## Selecting a crystal by formation energy from crystals that contain tungsten

To find which of 15 crystals that contain tungsten has a formation energy of -0.4124 eV/atom within 0.0200 eV/atom, I calculated the candidates one by one using UPET at the PET-OMat-S+D3(BJ) level.

For each candidate, the mean nearest-neighbour distance was already available from earlier calculations. These values are as follows.

| candidate | structure | mean nearest-neighbour distance (Å) |
|---|---|---|
| WSe2 | Pmn2_1 | 2.55 |
| WSeS | P6_3mc | 2.45 |
| WSe2 | P6_3mc | 2.54 |
| W3MoTe2Se6 | Pm | 2.56 |
| W3MoTe4Se4 | Pmm2 | 2.60 |
| WMoTe4 | Cm | 2.72 |
| W2TeSe3 | Pmm2 | 2.57 |
| WMoSe3S | P2_1/m | 2.47 |
| W4Se3S5 | P1 | 2.44 |
| WMo3S8 | Imm2 | 2.40 |
| WMoTe2S2 | Cm | 2.50 |
| W4TeSe7 | Cm | 2.55 |
| W2MoSe3S3 | Cm | 2.44 |
| WTeSe | Pm | 2.60 |
| WMo2Si6 | C222 | 2.54 |

The choice was guided by earlier results for crystals that contain tungsten, in which a larger mean nearest-neighbour distance mostly came with a higher formation energy. I began with WSeS, which gave -0.7509 eV/atom. With the result too low, a larger mean nearest-neighbour distance was called for, and W2TeSe3 (2.57 Å) came next, giving -0.4223 eV/atom. With this result inside the tolerance, this crystal is the one sought, found after two runs.